The pressure required for a chosen density in Rb3Na2Br5 (I4/mmm)

At which pressure does the density of Rb3Na2Br5 (I4/mmm) come to 3.51 g/cm³, to within 0.06 g/cm³? We answer this question with PBE calculations in the unnamed plane-wave code. Runs may be carried out at 0, 2, 4, 6 and 8 GPa, and at no other settings.

The calculation at 0 GPa, our starting point, gives 3.09 g/cm³.
As the value found so far is too low and pressure raises the density, the search continues with 4 GPa. The result at this setting is 3.76 g/cm³.
A linear estimate from the last two results places the target near 2.5 GPa. We therefore run at 2 GPa, the nearest setting available, and obtain 3.47 g/cm³.
The result therefore meets the target within the tolerance. In total, three runs were needed.